## Finding the strain along [001] under uniaxial stress at which Ca3TeC (Pm-3m) reaches the wanted volume per atom

We look for the strain along [001] under uniaxial stress at which Ca3TeC (Pm-3m) has a volume per atom of 25.349 Å³, within 0.020 Å³. All runs use TPSS in VASP. Runs are possible only at -2.25, -1.5, -0.75 and 0 %.

At -1.5 %, the first run gives 25.208 Å³. So far the result is too low, and stretching a crystal usually gives it more volume. The search therefore moves to -0.75 %, giving 25.337 Å³. The result meets the target of 25.349 Å³ within tolerance, and the search is complete.